# Searching crystals of space group Pm for a target formation energy

The question is which of 11 crystals of space group Pm has a formation energy of -0.69 eV/atom, to within 0.02 eV/atom. We answer it with PBE+D3(BJ) calculations in VASP, one candidate at a time.

The following table gives the volume per atom of each candidate as obtained in earlier calculations.

```
candidate	volume per atom (Å³)
NbW3Te2Se6	21.261
Nb2Re2TeSe7	20.683
V4Te2Se3S3	19.222
ZrMo3Te5Se3	23.211
TaMo3Te3S5	20.026
ZrMoTe2Se2	23.784
Nb2W2SeS7	18.295
Hf2Ti2BrN4Cl3	18.435
TaW3Te2Se6	21.302
VW3Te2Se6	20.803
Ge4Te3S5	22.482
```

Earlier results for crystals of space group Pm show that those with a larger volume per atom mostly have a higher formation energy, and this trend guides the choice among the candidates.

The search begins with Nb2W2SeS7, which yields -1.00 eV/atom. This is too low, so we turn to a crystal with a larger volume per atom: TaMo3Te3S5, with 20.026 Å³, gives -0.68 eV/atom. This crystal therefore matches the target of -0.69 eV/atom, and the search stops after two runs.